This search covers 12 crystals of space group Pm. It looks for a maximum zone-centre phonon frequency without LO shift of 590.3 cm⁻¹, within 80.0 cm⁻¹. Each run is a rev-vdW-DF2 calculation in VASP for a single candidate. Input data: the mean nearest-neighbour distance of each candidate, from earlier calculations.

```
candidate,mean nearest-neighbour distance (Å)
Cu2C2SN2O,1.419
ZrSnSe2S2,2.598
Mg2CdSnO4,2.100
Ge4TeSe3,2.606
Ge3SnTe2Se2,2.710
Ge4TeSe2S,2.559
Au2C2SN2O,1.457
WMoTeS3,2.460
Li2C2SN2O,1.451
ZrPtSe2S2,2.483
HfPtSe2S2,2.488
Ge3SnTeSe3,2.633
```

Earlier results cover crystals of space group Pm. Within this group, the maximum zone-centre phonon frequency without LO shift is mostly lower when the mean nearest-neighbour distance is larger. This trend guides the next choice.

1. The search starts with Ge4TeSe2S. The calculated maximum zone-centre phonon frequency without LO shift is 285.4 cm⁻¹.
2. The result falls short. The search moves to a smaller mean nearest-neighbour distance. The candidate is WMoTeS3, at 2.460 Å. The result is 418.7 cm⁻¹.
3. The value lies below the target. So the next candidate should have a smaller mean nearest-neighbour distance. Mg2CdSnO4 is chosen, at 2.100 Å. Its result is 600.0 cm⁻¹.

This crystal is the one sought. The search ends after three runs.